Which of 10 crystals that contain magnesium has a Debye temperature of 311.5 K, within 8.0 K? The Debye temperature is calculated for one candidate at a time. The calculations use PBEsol in the unnamed code. The mean nearest-neighbour distance of every candidate is known from earlier calculations. Here they are.

| candidate | structure | mean nearest-neighbour distance (Å) |
|---|---|---|
| Mg2ZnCd3O6 | Cm | 2.0350 |
| Mg2SiGeAs4 | I-4 | 2.4305 |
| MgZnSe2 | R3m | 2.4715 |
| SrEuMg4Sb4 | P2/m | 2.9397 |
| MgSiO3 | R3c | 1.8109 |
| MgAs2O6 | C2/m | 1.7284 |
| MgNi2Sn | Heusler | 2.6382 |
| Mg2InCuS4 | I-42m | 2.3565 |
| MgGaInTe4 | I-4 | 2.6838 |
| Mg2GaAgSe4 | I-42m | 2.4786 |

Among crystals that contain magnesium, a larger mean nearest-neighbour distance mostly goes with a lower Debye temperature. Earlier results show this. We use it to pick the next candidate.

The first candidate is MgSiO3. Its Debye temperature comes out at 990.9 K. The result is above the target. A crystal with a larger mean nearest-neighbour distance is needed. SrEuMg4Sb4 has a mean nearest-neighbour distance of 2.9397 Å, and it gives 259.8 K. Too low. The next candidate needs a smaller mean nearest-neighbour distance. That is MgGaInTe4, at 2.6838 Å. Its result is 176.4 K. This step went the wrong way. MgGaInTe4 was chosen for its mean nearest-neighbour distance, but the result moved away. The mean nearest-neighbour distance alone does not decide. The search continues. To raise the result, we choose Mg2GaAgSe4, whose mean nearest-neighbour distance of 2.4786 Å is smaller. The calculation gives 217.7 K. A linear estimate points to a mean nearest-neighbour distance of roughly 2.0126 Å. Of the remaining crystals, Mg2ZnCd3O6 is closest, with 2.0350 Å. The calculation gives 311.2 K. Mg2ZnCd3O6 reaches 311.2 K, close enough to 311.5 K. It took five runs to find it.